Screening crystals of three elements by elastic constant C11

Looking for an elastic constant C11 of 118.0 GPa within 10.0 GPa among 10 crystals of three elements, calculating one candidate at a time with PBEsol in CP2K 2026.2. Earlier calculations give the volume per atom for all candidates, collected in this table.

```
candidate         structure  volume per atom (Å³)
BaSnO3     cubic perovskite                 14.71
In2Ni3Au             P6/mmm                 16.42
NbFeSb         half-Heusler                 17.43
LiCrRu2             Heusler                 12.03
Ge2SnPb               P-4m2                 31.48
GaAlP2                  R3m                 20.59
AlInS3             P6_3/mmc                 20.63
ScNiSb         half-Heusler                 18.62
WSiO4                 I-4m2                 10.74
Ca3ZnO                Pm-3m                 22.10
```

Earlier results for crystals of three elements show that those with a larger volume per atom mostly have a lower elastic constant C11, which helps pick the next candidate.

Run 1 is NbFeSb, and the elastic constant C11 comes out as 333.5 GPa.

Since the value exceeds the target, the next candidate is Ge2SnPb, whose volume per atom is larger at 31.48 Å³. Its result is 73.0 GPa.

That falls short. Trying a smaller volume per atom with Ca3ZnO (22.10 Å³) gives 76.7 GPa.

Below target. Next is AlInS3, with a smaller volume per atom (20.63 Å³). Result: 119.1 GPa.

This one fits 118.0 GPa within the tolerance, so the search ends here after four runs.